## Matching a wanted band gap within a set of crystals that contain lithium

Among 15 crystals that contain lithium, we look for one whose band gap is 1.934 eV, to within 0.200 eV. Each candidate is calculated separately with LDA, using VASP. The crystal structures were not relaxed with the same method. That step had already been done with PBE. Below, the candidates are listed with their mean atomic mass, which we know beforehand.

```
candidate   structure  mean atomic mass (u)
LiNb2BiO6      P4/mmm                 49.77
LiTaO3            R-3                 47.18
LiScIr4O8       F-43m                 67.77
Li2Mn3CoO8       R-3m                 26.12
LiGeBO4           I-4                 22.05
LiGaSe2           R3m                 58.65
LiNi2Sn       Heusler                 60.76
LiBiO3           C2/c                 52.78
Li4GaBSb2        R-3m                 43.98
Li2TaVO6          R-3                 34.18
CaLi2Si2O6        R-3                 18.74
NaLi3F4         Pm-3m                 14.98
SrLi2Ta2O7     I4/mmm                 47.95
Li3Bi2PS6       P-3m1                 55.18
Li2HgSi2O6        R-3                 33.33
```

Earlier results for crystals that contain lithium show that those with a higher mean atomic mass mostly have a smaller band gap. We use this to guide the choice of candidates.

Our starting candidate is LiTaO3. Its band gap turns out to be 4.357 eV. Since the value is too high, the next candidate should have a higher mean atomic mass. We take LiNi2Sn, with 60.76 u, which gives 0.000 eV. The last two results give a linear estimate. The target should lie at a mean atomic mass of about 54.73 u. Among those left, Li3Bi2PS6 is closest at 55.18 u. It yields 0.440 eV. We are below the target, and a crystal with a lower mean atomic mass comes next: SrLi2Ta2O7, at 47.95 u. Its result is 2.045 eV. This crystal is the one we were looking for, so the search ends here.